## The strain along [100] under uniaxial stress that gives AlInAsP (Pmm2) a chosen volume per atom

We seek the strain along [100] under uniaxial stress for which the volume per atom of AlInAsP (Pmm2) equals 24.09 Å³ within 0.02 Å³. The calculations are done with PET-MAD-S 1.6 using UPET 0.3.1. Only the settings -2, -1, 0, +1 and +2 % were available for the runs.

The starting point is 0 %. It gives 24.22 Å³. The value obtained so far is too high. Since stretching a crystal usually gives it more volume, the search moves to -2 %. This run gives 23.98 Å³.

Fitting a straight line to the last two runs points to about -1.1 %. We take -1 % as the nearest option. The result is 24.10 Å³. The tolerance is met, and the search stops after three runs.